This search looks for the shear strain between [11-20] and [0001] at which Y2O3 (P-3m1) reaches a mean nearest-neighbour distance of 2.2478 Å, within 0.0007 Å. I ran the calculations with PBEsol in VASP 6.6.1. I can only run calculations at the following settings: 0, +1.5, +3 and +4.5 %.

I began with a run at 0 %, which gave 2.2573 Å. Because the first result was too high at the extreme setting, only one side of the range is left to search. I took +1.5 % next and obtained 2.2527 Å. The linear estimate from the two latest runs is +3.1 %. Taking the nearest setting, +3 %, I obtained 2.2479 Å. The result lies within the tolerance of the target, so no further runs are needed.